Among 12 crystals of space group R-3, we look for an elastic constant C33 of 144.1 GPa, allowing a tolerance of 9.0 GPa. The elastic constant C33 is computed with PBEsol in VASP, one candidate at a time.

The formation energy of each candidate is known from earlier calculations and is listed in the following table.

| candidate | formation energy (eV/atom) |
|---|---|
| AlGaIn2O6 | −2.03 |
| CdTiO3 | −2.37 |
| MgSnSe3 | −0.65 |
| Al2O3 | −3.08 |
| MgSiSe3 | −0.64 |
| Mg6WSeO12 | −2.33 |
| Li2TaSbO6 | −2.28 |
| CaTiO3 | −3.23 |
| MgGeO3 | −2.27 |
| MgGeSe3 | −0.52 |
| YAl3O6 | −3.25 |
| CdPbO3 | −1.03 |

In crystals of space group R-3, as earlier results show, those with a higher formation energy mostly have a lower elastic constant C33. The search is directed accordingly.

The search begins with MgGeSe3. Its elastic constant C33 is 88.7 GPa. This is too low, so a crystal with a lower formation energy comes next: CdPbO3, whose formation energy is −1.03 eV/atom. It gives 139.2 GPa. This crystal is therefore the one that was sought, and the search ends after two runs.